## Nb (bcc): the thickness of a film with (311) faces that gives a chosen surface energy

The question here is the thickness of a film with (311) faces at which the surface energy of Nb (bcc) comes to 2.839 J/m², within 0.006 J/m². It is answered by calculations with PBEsol in SIESTA. Calculations can be done at 4, 4.5, 5 and 5.5 Å and at no other setting.

The search begins at 5.5 Å, with a result of 2.916 J/m². A value that is too high at the outermost setting leaves a single direction open. The search therefore continues with 5 Å and obtains 2.841 J/m². The result lies close enough to 2.839 J/m², so the search stops after two runs.